The band gap of Ca2ZnN2 (I4/mmm) is to be brought to 2.40 eV, within 0.01 eV, by a suitable choice of biaxial strain in the (001) plane. The calculations use GLLB-SC in GPAW 26.7.0. Before these calculations, the structures were relaxed with PBEsol. Runs are possible at -0.8, 0, +0.8 and +1.6 %, and not at any setting in between.

The result of the first run, at 0 %, is 2.37 eV. With the result too low and only one point so far, a second run at +0.8 % is needed. It yields 2.40 eV. This is within the tolerance of the target, so the search ends after two runs.